Identifying a crystal with a set volume per atom among crystals with the antifluorite structure

We seek, among 8 crystals with the antifluorite structure, a crystal whose volume per atom equals 17.5 Å³ to within 0.5 Å³. Each candidate is computed in turn with BEEF-vdW in VASP. The table below lists the known mean atomic mass of every candidate.

| candidate | mean atomic mass (u) |
|---|---|
| Zn2Si | 52.95 |
| Li2O | 9.96 |
| Mg2Si | 25.56 |
| Ni2B | 42.73 |
| Mg2C | 20.21 |
| In2Rh | 110.85 |
| Al2Ir | 82.06 |
| Al2Cu | 39.17 |

Among crystals with the antifluorite structure, a higher mean atomic mass has mostly gone with a larger volume per atom in earlier results. The choice of candidates follows this trend.

For Mg2C, the first candidate, the calculated volume per atom is 13.6 Å³. Since the value is too low, Ni2B is tried next, having a higher mean atomic mass of 42.73 u. It yields 9.7 Å³. This departure for Ni2B shows that mean atomic mass does not fully determine the outcome. We continue with the remaining candidates. A higher mean atomic mass is needed, and In2Rh (110.85 u) is calculated next, returning 22.3 Å³. Following a straight line through the last two results points to a mean atomic mass of roughly 84.90 u. The nearest candidate, Al2Ir with 82.06 u, gives 17.1 Å³. This identifies the crystal sought, which concludes the search.